This section asks which share of Na replaced by Mg gives Na (hcp) a lattice parameter a of 3.315 Å, within 0.020 Å. Each run is a PBEsol calculation in ABINIT 10.8.3. Runs are only possible at the following settings: 16.7, 66.7, 83.3 and 100 %.

Our first run is at 100 % and gives 3.178 Å.

Next came 66.7 %, which gave 3.329 Å. It was chosen because the first run, made at the outermost setting, had produced a value that was too low, leaving only the settings on one side.

This meets the tolerance, and the search ends here, having taken two runs in total.